At which biaxial strain in the (100) plane does the band gap of K2BaSnO4 (C2/m) reach 1.616 eV, within 0.010 eV? I answer this with PBEsol calculations in GPAW. You can choose among 0, +1.2, +2.4 and +3.6 %, since these are the settings at which runs can be done.

I start at 0 % and get 1.708 eV.

My first run already used a setting at one end of the range, and its value came out too high. That leaves only settings on one side, so I try +1.2 % next. It gives 1.621 eV. That is close enough to 1.616 eV, and the search ends.